This section determines the volume per atom at which GaN (zinc blende) has a band gap of 2.01 eV, within 0.04 eV, using PBE+D4 in VASP 6.6.1. For this search, the permitted settings are 10.757, 10.986, 11.215, 11.375, 11.405 and 12.131 Å³ and no others.

At 10.757 Å³, the first run gives 2.12 eV. A value that is too high, from a first run at an extreme setting, leaves settings on one side only. Next in line was 11.215 Å³, which gave 1.85 eV.

The last two runs, joined by a straight line, point to about 10.944 Å³. Taking the nearest setting, 10.986 Å³, gives 1.99 eV. The target of 2.01 eV is met within the tolerance, and no further runs are needed.